The aim is to find, among 11 crystals that contain zinc, one whose density equals 5.33 g/cm³ within 0.10 g/cm³. Candidates are calculated one at a time with PBEsol, using Quantum ESPRESSO.

The table below gives the known mean atomic mass for every candidate.

```
candidate           mean atomic mass (u)
Sc2ZnPb (P4/mmm)                   90.62
ZnGeS2 (R-3m)                      50.53
NaZnHF2 (Pmmm)                     25.47
Zn2BeS3 (Imm2)                     39.33
ZnSO4 (I-4)                        26.91
ZnHgTeSe (P3m1)                   118.14
MgZn5S6 (P3m1)                     45.30
ZnSe (wurtzite)                    72.18
Sc3Zn2AlO8 (R-3m)                  30.04
Ti4Zn3SnO12 (Im-3)                 34.92
Mg6ZnSe7 (R-3m)                    54.57
```

Earlier results for crystals that contain zinc show that those with a higher mean atomic mass mostly have a higher density. This guides the choice of candidates.

As the first candidate, Sc3Zn2AlO8 has a density of 4.46 g/cm³. This is below the target, so a crystal with a higher mean atomic mass is next: ZnGeS2, with 50.53 u. It gives 4.82 g/cm³. Drawing a straight line through the last two points gives a mean atomic mass of about 79.56 u for the target. ZnSe, with 72.18 u, is the nearest of those left and gives 5.37 g/cm³. This crystal is therefore the one sought, found after three runs.